The question here is at which share of Ba replaced by Sr the Poisson's ratio of BaTe (rock salt) reaches 0.2635, within 0.0010. I answer it with calculations using PBEsol in VASP. The setup allows runs at 0, 25, 50, 75 and 100 %, with no settings in between or beyond these.

At 50 % the result is 0.2584. The result lies below the target, and the direction is not yet known. A run at 0 % gives 0.2665. The straight line through the two latest points crosses the target at roughly 19 %. At 25 %, the nearest setting, the value is 0.2632. The target of 0.2635 is now met within the tolerance, so the search ends after three runs.

For reference, here are all of these runs in the order they were carried out.

```
share replaced (%)	Poisson's ratio
50	0.2584
0	0.2665
25	0.2632
```